## Choosing the biaxial strain in the (001) plane that gives BaSi (Cmcm) a wanted mean nearest-neighbour distance

The task is to find the biaxial strain in the (001) plane that gives BaSi (Cmcm) a mean nearest-neighbour distance of 2.934 Å. The result may differ from the target by 0.002 Å. Each run uses PBEsol in VASP. The only settings that can be computed are -3, -1.5, 0, +1.5 and +3 %.

The search starts at 0 %. The result is 2.921 Å. The last value was too low. It is known that stretching a crystal usually moves its atoms apart. We therefore try +3 %. With this setting the result is 2.940 Å. Drawing a straight line through the last two results gives about +2.1 % for the target. The nearest setting available is +1.5 %. It yields 2.930 Å. Between +1.5 % and +3 % the result passes the target of 2.934 Å. Neither of these neighbouring settings lands within the tolerance. There is no further setting between them. The closest is +1.5 %, giving 2.930 Å. Linear interpolation places the target at about +2.1 %.